Strain along [111] under uniaxial stress required for a target mean nearest-neighbour distance in MgInAg2 (Heusler)

This search determines the strain along [111] under uniaxial stress that gives MgInAg2 (Heusler) a mean nearest-neighbour distance of 2.84 Å within 0.01 Å. Each run is a PBE calculation in VASP. Only the following settings can be computed: -4.5, -3, -1.5 and 0 %.

Starting at 0 %, the result is 2.93 Å.

So far the result is too high. It is known that stretching a crystal usually moves its atoms apart. This points to −3 % as the next setting, and it gives 2.84 Å.

This is within the tolerance, and the search ends here.